**Finding the biaxial strain in the (001) plane that gives Cu3Ag2Se4 (P-43m) its target strain normal to the plane**

Task for Cu3Ag2Se4 (P-43m): tune the biaxial strain in the (001) plane until the strain normal to the plane hits 1.234 %, within 0.300 %. All runs use PBEsol in VASP 6.6.1. We can run the calculations only at -1.6, -0.8, +0.8 and +1.6 %.

We begin with -1.6 %, which yields 2.623 %.

We know that a crystal that is stretched in a plane usually gets thinner across it. With the value too high, the next setting is +0.8 %, and it returns -1.244 %.

We fit a straight line to the last two runs, which hits the target near -0.74 %. The run at -0.8 %, closest to that, gives 1.292 %.

The value is close enough to 1.234 %, so the search closes after three runs.